Finding the pressure that gives Au (fcc) the wanted product of resistivity and mean free path

At which pressure does the product of resistivity and mean free path of Au (fcc) reach 8.29 ×10⁻¹⁶ Ω m², within 0.01 ×10⁻¹⁶ Ω m²? We answer this with calculations using PBEsol in VASP. One practical point before we go on: calculations can be done only at 0, 2, 4 and 8 GPa.

For a start, we try 0 GPa, which gives 8.35 ×10⁻¹⁶ Ω m².

Here is what we know so far: the first run used the end of the range, and its value is too high. The remaining settings all lie on one side of it. Trying 2 GPa next, we get 8.29 ×10⁻¹⁶ Ω m². We have hit the target of 8.29 ×10⁻¹⁶ Ω m² closely enough, so no more runs are needed. In total the search took two runs.